### Formation energy of crystals that contain aluminium: selection of a candidate

This section searches 12 crystals that contain aluminium for a formation energy of −1.52 eV/atom, with a tolerance of 0.04 eV/atom. The formation energy of each candidate is computed in turn with UPET 0.3.1 at the PET-OMat-S+D3(BJ) level. The mean atomic mass of each candidate is already known and is listed below.

```
candidate      structure  mean atomic mass (u)
AlGa2As3              Cm                  65.2
AlGaIn2Sb2As2         Cm                  90.0
Al4AsP3              R3m                  34.5
AlIn5N6             P31m                  57.1
Al4As3P               Cm                  45.5
AlGa2P3               Cc                  43.2
ScAl5N6             C2/m                  22.0
AlIn3S6               R3                  56.4
AlGa2As2P           Imm2                  57.9
Sc2AlInN4           R-3m                  36.0
YScAlInN4           P2/m                  41.5
Al2In2SbAsP2          Pm                  67.8
```

Among crystals that contain aluminium, a higher mean atomic mass has mostly gone together with a higher formation energy in earlier results, and the choice was made accordingly.

The first candidate is YScAlInN4, with a formation energy of −1.23 eV/atom.

Too high a value calls for a lower mean atomic mass. The next candidate, Al4AsP3 with 34.5 u, gives −0.53 eV/atom.

The value for Al4AsP3 is further from the target than expected from its mean atomic mass, which shows that mean atomic mass is not all that counts. Because the result is too high, ScAl5N6 is calculated next, as its mean atomic mass of 22.0 u is lower. It gives −1.50 eV/atom.

Since the result agrees with −1.52 eV/atom, this crystal is the one that was looked for.